Search for the pressure at which NbWSe2S2 (P-6m2) reaches a given lattice parameter a

Task: find the pressure at which the lattice parameter a of NbWSe2S2 (P-6m2) reaches 3.2701 Å, within 0.0010 Å. Each run calculates the lattice parameter a with PBE+D3(BJ) in GPAW. Runs are possible only at 0, 0.5, 1, 1.5 and 2 GPa.

The first run, at 0.5 GPa, gives 3.2672 Å.

The current value is too low. Since pressure usually shortens the lattice parameters, the next run uses 0 GPa, which gives 3.2725 Å. No setting meets the tolerance. 0 GPa and 0.5 GPa are neighbours whose results bracket 3.2701 Å, and the closer of the two is 0 GPa at 3.2725 Å. Linear interpolation places the target near 0.23 GPa.